### Pressure as a route to a target lattice parameter c in NiCu3 (Cmmm)

The aim is to find the pressure at which NiCu3 (Cmmm) has a lattice parameter c of 8.159 Å, within 0.005 Å. Each run is a PBEsol calculation in GPAW. The available settings are 0, 1.5, 3, 4.5 and 6 GPa, and no others can be run.

At 3 GPa, the first value is 8.181 Å. So far the result is too high. It is known that pressure usually shortens the lattice parameters. This points to 6 GPa as the next setting, which gives 8.133 Å.

A straight line through the last two points crosses the target at about 4.4 GPa. Of the available settings, 4.5 GPa is nearest. It gives 8.157 Å. This result is close enough to the target, so no further run is needed.